The aim is to find the share of Mg replaced by Zn at which Mg4SiSnO8 (F-43m) has a density of 5.97 g/cm³, to within 0.09 g/cm³. Calculations were performed with PBEsol using Quantum ESPRESSO. Calculations are available only at the following settings: 0, 25, 50, 75 and 100 %.

The run at 50 %, the first of the series, gives 5.10 g/cm³. The value is too low, and a single point does not indicate the direction of change. A second run at 25 % gives 4.67 g/cm³.

Moving in that direction led away from the target. The next calculation, at 75 %, gives 5.54 g/cm³. From the last two points, a linear estimate puts the target at roughly 100 %. The nearest setting is 100 %, where the result is 5.97 g/cm³. The search therefore ends, having required four runs in total.